### How the number of layers controls the mean nearest-neighbour distance of CuSnO2 (P4mm)

Here the task is to find which number of layers gives CuSnO2 (P4mm) a mean nearest-neighbour distance of 2.0247 Å, within 0.0004 Å, and PBE+D3(BJ) calculations in VASP 6.6.1 do the work. Keep in mind, though, that runs are possible at 1, 2, 3 and 4 layers and nowhere in between.

The first run is at 4 layers, and it comes out at 2.0310 Å. The first run lay at the limit of the available settings, and its value is too high. Of the settings left, 2 layers is taken next. The result is 2.0249 Å. That result is within the tolerance, and the search ends.